Problem: find the thickness of a film with (10-10) faces for which the band gap of CdS (wurtzite) is 1.398 eV, within 0.030 eV. Method: calculations with PBEsol, carried out in GPAW 26.7.0. The available settings are 3.6, 7.2, 10.7 and 14.3 Å, and no other values can be run.

Starting at 14.3 Å, we obtain 1.315 eV. Next comes 7.2 Å, which gives 1.567 eV. It is chosen because the first run, made at the extreme setting, gave a value that was too low, so only settings on the opposite side are left to try. Between 7.2 Å and 14.3 Å the value passes the target, so 10.7 Å is chosen next. The result is 1.411 eV. The search is therefore complete after three runs, with the result within the tolerance.